The question is which biaxial strain in the (010) plane brings the density of AlNiCu2 (P2/m) to 7.20 g/cm³, within 0.01 g/cm³. Calculations with optB88-vdW in VASP answer it. Runs are available only at 0, +1.2, +2.4 and +3.6 %.

Starting at 0 %, the calculation gives 7.28 g/cm³.

The value is too high. Since stretching a crystal usually lowers its density, the next setting is +2.4 %, which gives 7.11 g/cm³.

From a straight line through the two latest results, the target is expected near +1.1 %. At +1.2 %, the nearest setting available, the result is 7.20 g/cm³.

This is within tolerance. The search ends.

Runs, in order of execution:

| strain (%) | density (g/cm³) |
|---|---|
| 0 | 7.28 |
| 2.4 | 7.11 |
| 1.2 | 7.20 |